The lattice parameter a of crystals of space group I-42m that contain tellurium: finding a suitable crystal

The problem is to find which of 11 crystals of space group I-42m that contain tellurium has a lattice parameter a of 6.09 Å, within 0.02 Å. The lattice parameter a is calculated with MACE-MPA-0 in MACE, for one candidate at a time. The known values of the mean atomic mass for the candidates are given in the following table.

```
candidate   mean atomic mass (u)
Zn4TeSe2S                   72.4
Cu3PTe4                     91.5
Cu2HgSiTe4                 108.3
Zn2AlAgTe4                  97.0
Mn2InAgTe4                 105.4
Mg4TeSe2S                   51.9
Tl2CdSnTe4                 143.8
AlNi2AgTe4                  95.3
Mg4Te3Se                    69.9
Mg2ZnHgTe4                 103.1
Ca2GaCuTe4                  90.5
```

For crystals of space group I-42m that contain tellurium, earlier results indicate that the lattice parameter a is mostly larger where the mean atomic mass is higher. The choice of candidate is guided accordingly.

1. We begin with Mg4Te3Se, for which the calculation gives 6.36 Å.
2. The result exceeds the target. We therefore turn to Mg4TeSe2S, whose mean atomic mass is lower at 51.9 u, and obtain 6.07 Å.

The result matches the target of 6.09 Å within the tolerance, so this is the crystal we were looking for.